Sr3Fe2O6 (I4/mmm): matching a target density by adjusting the biaxial strain in the (110) plane

This search asks which biaxial strain in the (110) plane gives Sr3Fe2O6 (I4/mmm) a density of 5.007 g/cm³, within 0.020 g/cm³. The calculations are done with PBE in VASP 6.6.1. Runs can be done at -2.4, -1.2, 0, +1.2 and +2.4 %, but not at any setting in between or beyond.

A first calculation at 0 % yields 5.094 g/cm³.

The current result is too high. Given that stretching a crystal usually lowers its density, the setting +1.2 % is the sensible next step, and it yields 5.003 g/cm³.

That meets the target of 5.007 g/cm³. The search is complete after two runs.